# Going through crystals of space group P6_3/mmc to hit a chosen density

Out of 9 crystals of space group P6_3/mmc, which one has a density of 1.92 g/cm³, within 0.20 g/cm³? We calculate density one candidate at a time with PBE in VASP. We already have the mean atomic mass for every candidate, listed below.

```
candidate  mean atomic mass (u)
GaAsSe3                   76.31
ZrAl2N3                   31.20
Li3SF                     14.38
ZnGeN                     50.67
As2F                      56.28
BeSe2                     55.65
Li3Y                      27.43
GeBP2                     36.35
TiB2                      23.16
```

Earlier results for crystals of space group P6_3/mmc show that those with a higher mean atomic mass mostly have a higher density. We can use that to guide the choice.

Starting with BeSe2, the result is 4.79 g/cm³.

Too high. Next is TiB2, whose mean atomic mass is lower at 23.16 u, and it gives 4.10 g/cm³.

Since the result is above the target, we pick Li3SF with its lower mean atomic mass of 14.38 u. That gives 1.99 g/cm³.

So this is the crystal we were looking for.